Among 12 crystals that contain antimony, I looked for an effective hole mass of 0.29 mₑ to within 0.02 mₑ, calculating one candidate at a time with PBEsol in Quantum ESPRESSO 7.5.

Before choosing, it helps to look at the minimum direct gap of the candidates, which earlier calculations have already supplied. The table below gathers them.

| candidate | structure | minimum direct gap (eV) |
|---|---|---|
| Al3InSb4 | P-4m2 | 0.93 |
| Al3GaSb3As | Cm | 0.37 |
| Al6Sb5P | Pmm2 | 0.62 |
| InB4Sb4P | I-4 | 1.08 |
| GaAlSb2 | Cm | 0.35 |
| PbSbAsO6 | P-31c | 2.41 |
| AlBSbAs | R3m | 1.17 |
| Ti2AlNi2Sb | R3m | 0.51 |
| Al2Ga3Sb4As | Cm | 0.42 |
| Na3Sb | P6_3/mmc | 0.42 |
| Ca4SbAsO | I4mm | 1.23 |
| Al4Sb3As | P-4m2 | 0.84 |

Among crystals that contain antimony, earlier results suggest that a larger minimum direct gap mostly goes with a larger effective hole mass. That gave me a way to choose.

I started with Al3GaSb3As, which gives 0.12 mₑ. Falling short of the target, I turned to a crystal with a larger minimum direct gap, Al4Sb3As at 0.84 eV. It gives 0.18 mₑ. The value is too low, so the next candidate has a larger minimum direct gap: InB4Sb4P, at 1.08 eV, giving 0.24 mₑ. A straight line through the last two results puts the target at a minimum direct gap of about 1.28 eV. Of the remaining candidates, Ca4SbAsO comes nearest (1.23 eV), and it gives 0.29 mₑ. This is the crystal I was looking for, and the search ends after four runs.